### Biaxial strain in the (010) plane as a control parameter for the density of YNbO4 (P2/c)

For YNbO4 (P2/c), the biaxial strain in the (010) plane is sought at which the density comes to 5.60 g/cm³, with a tolerance of 0.01 g/cm³. Each run is a PBEsol calculation in VASP. Calculations are available only at -2, -1, 0, +1 and +2 %.

The search starts at -1 %, where the result is 5.72 g/cm³. It is known that stretching a crystal usually lowers its density. Given a result that is too high, the search continued with +1 %, which gave 5.60 g/cm³. With this result inside the tolerance, the search is complete.